We had 11 crystals with the Heusler structure that contain rhodium and wanted one with an elastic constant C12 of 172.00 GPa, give or take 4.00 GPa. Each candidate took its own PBEsol calculation in VASP, one after the other. The table below gave the volume per atom for every candidate, taken from earlier calculations.

| candidate | volume per atom (Å³) |
|---|---|
| Zn2RhRu | 13.238 |
| LiGa2Rh | 13.431 |
| Ga2RhRu | 13.352 |
| LiZn2Rh | 13.094 |
| MnRh2Si | 12.919 |
| Fe2CoRh | 12.072 |
| TiMnRh2 | 13.922 |
| LiIn2Rh | 16.591 |
| LuMnRh2 | 15.602 |
| LiSc2Rh | 17.049 |
| Al2CuRh | 13.112 |

Earlier work on crystals with the Heusler structure that contain rhodium had shown that a larger volume per atom mostly meant a lower elastic constant C12, so we chose accordingly. First up was MnRh2Si. Its elastic constant C12 was 232.49 GPa. With the result above the target, we chose LuMnRh2, which had a larger volume per atom at 15.602 Å³, and got 124.28 GPa. Joining the last two results with a straight line, we put the target at a volume per atom of roughly 14.419 Å³. We took TiMnRh2, the closest one left at 13.922 Å³, and got 169.91 GPa. So this crystal was the one, and the search ended.